The question here is which of 10 crystals of three elements has a volume per atom of 8.5 Å³, within 0.7 Å³. The volume per atom is calculated for one candidate at a time with PBE in CP2K.

Each candidate's mean atomic mass is already known and serves as a guide. The values are listed below.

| candidate | mean atomic mass (u) |
|---|---|
| Co4NiSi10 (I4/mmm) | 38 |
| SiGeO4 (P2_12_12) | 27 |
| GeTeO4 (Cmmm) | 44 |
| VAlRe2 (F-43m) | 113 |
| Hg5Te4S (I4/mmm) | 155 |
| HfRuN2 (P4/mmm) | 77 |
| ZnHg3S4 (Cm) | 99 |
| AlGa2Sb3 (Imm2) | 89 |
| AlIn2As3 (I-4m2) | 80 |
| Hf3GeO8 (Cmmm) | 61 |

The choice is guided by earlier results for crystals of three elements, where the volume per atom is mostly larger when the mean atomic mass is higher.

The first calculation, for GeTeO4, yields 12.6 Å³. With the last result too high, SiGeO4 is chosen next for its lower mean atomic mass of 27 u. Its calculation gives 8.7 Å³. This crystal satisfies the target within the tolerance, which ends the search after two runs.